At which biaxial strain in the (0001) plane does the in-plane stress of Fe2S3O12 (R-3) hit -1.1 GPa, within 0.1 GPa? We find out by running PBEsol calculations in VASP 6.6.1. Keep in mind that the calculations can only be done at -2, -1, +1 and +2 %.

Our first run is at -2 %. It comes out at -1.4 GPa. So far the result is too low. We know that more stretching needs more tensile stress, so that points to +1 % as the next setting. It gives 0.6 GPa. We now have the target bracketed by -2 % and +1 %. Next is -1 %, between them, giving -0.7 GPa. Bottom line: no available setting meets the tolerance. The results for neighbours -2 % and -1 % sit on either side of -1.1 GPa. The nearer one is -2 %, at -1.4 GPa, and a straight-line fit between the two reaches the target at about -1.6 %.